Among 15 crystals that contain cadmium, I looked for one with a band gap of 1.20 eV (within 0.08 eV), calculating the candidates one after another with r2SCAN in VASP 6.6.1. The crystal structures were relaxed beforehand with PBEsol.

Each candidate comes with a known mean atomic mass, listed here.

| candidate | mean atomic mass (u) |
|---|---|
| CdSnSeS (R3m) | 86 |
| HfCdB2O6 (R-3) | 41 |
| MgZn2CdSe3S (Cm) | 67 |
| Mg3Cd2O5 (I-4m2) | 38 |
| Cd5Te2SeS2 (R3m) | 96 |
| CdFePb2O4 (Pmmm) | 81 |
| MgSc4CdSe8 (F-43m) | 68 |
| Mg3Cd2O5 (Immm) | 38 |
| LiCdC12 (P6/mmm) | 19 |
| Cd2TeS (R-3m) | 96 |
| CdSnPbTe3 (Cm) | 137 |
| Cd5TeS4 (I-4m2) | 82 |
| VCdBiO6 (P-1) | 52 |
| CrCd2Ge2 (Imm2) | 84 |
| MgCd2Se3 (Immm) | 81 |

In earlier results for crystals that contain cadmium, those with a higher mean atomic mass have mostly had a smaller band gap, and this guides the choice here. The first candidate is CdSnPbTe3, and its band gap comes out at 0.00 eV. As the result lies below the target, the search continues with Cd5Te2SeS2, where the mean atomic mass is lower at 96 u, and obtains 0.37 eV. The result is too low, so a crystal whose mean atomic mass is lower comes next. That is CdFePb2O4 (81 u), which gives 0.00 eV. This is a step away from the target for CdFePb2O4, which the rule of thumb did not predict, so the mean atomic mass is not the whole story. The search continues with the remaining candidates. As the result lies below the target, the search continues with VCdBiO6, where the mean atomic mass is lower at 52 u, and obtains 1.16 eV. That matches the target of 1.20 eV, and the search ends after four runs.